The goal is a width of the top valence band of 3.07 eV for LiBr (rock salt), with a tolerance of 0.10 eV, and the setting we vary is the pressure. Each run is a PBE calculation in the unnamed plane-wave code. We can only run the calculation at a fixed set of settings, namely -2, -1, 0, 1.8, 4.2, 9, 18, 30, 45 and 60 GPa.

So first we try 0 GPa. That gives 1.13 eV. That's under the target, and a single run doesn't show the direction. So we try 18 GPa, and that gives 2.00 eV. A linear estimate from the last two points puts the target near 40.1 GPa. So we go to 45 GPa, the closest available setting, and get 2.78 eV. Using a straight line through the two latest runs, we'd expect the target at about 55.0 GPa. We run the nearest setting, 60 GPa, and get 3.13 eV. That is within the tolerance, so the search ends here, after four runs.